### Dependence of the band gap of Na3ClO (Pm-3m) on biaxial strain in the (001) plane

Calculations with rSCAN in Quantum ESPRESSO 7.5 are used to identify the biaxial strain in the (001) plane that brings the band gap of Na3ClO (Pm-3m) to 2.63 eV, within 0.01 eV. The crystal structures used in these calculations had previously been relaxed with r2SCAN. The set of permitted settings comprises 0, +0.5, +1 and +1.5 % and nothing beyond these.

A first calculation is carried out at +1.5 % and returns 2.57 eV. The search began at the edge of the range of settings, where the computed value proved too low. All remaining candidates lie on a single side, and among them +1 % is examined next, with a result of 2.60 eV.

Drawing a straight line through the two most recent runs gives an estimate of about +0.50 %. Of the available settings, +0.5 % lies nearest, and the run there gives 2.63 eV. This agrees with the target within the tolerance, so no further calculation is required.

The following table summarizes all runs in the order in which they were performed.

| strain (%) | band gap (eV) |
|---|---|
| 1.5 | 2.57 |
| 1 | 2.60 |
| 0.5 | 2.63 |